This section reports on a search for the pressure at which GeSn3C2 (P3m1) attains a volume per atom of 17.77 Å³, with a tolerance of 0.10 Å³. All runs use PBEsol in GPAW 26.7.0. Calculations can be carried out only at the following settings: 0, 4, 8 and 12 GPa.

The initial run was made at 4 GPa and produced 18.39 Å³. Because pressure lowers the volume per atom, a value that is too high indicates which side of the range to pursue. The run at 8 GPa was chosen on that basis and yields 17.75 Å³.

This lies within the tolerance of the target, and the search is concluded after two runs. Between the runs, an interpolation places the exact value of 17.77 Å³ at about 7.88 GPa.